For Sr2Cl2O (Cmmm), the pressure is adjusted until the calculated lattice parameter b lies within 0.030 Å of 13.349 Å. All runs use r2SCAN in VASP. Only the settings 0, 1.5, 3 and 6 GPa can be computed.

At 0 GPa the calculation yields 13.677 Å. Present result: too high. Relevant relation: pressure usually shortens the lattice parameters. Next setting: 1.5 GPa. Result at 1.5 GPa: 13.508 Å. A straight line through the two most recent runs puts the target at roughly 2.9 GPa. The next run uses 3 GPa, the closest possible setting, and yields 13.344 Å. The deviation from 13.349 Å is within the tolerance. The search is complete after three runs.

A complete record of the runs, in the order carried out, is given below.

| pressure (GPa) | b (Å) |
|---|---|
| 0 | 13.677 |
| 1.5 | 13.508 |
| 3 | 13.344 |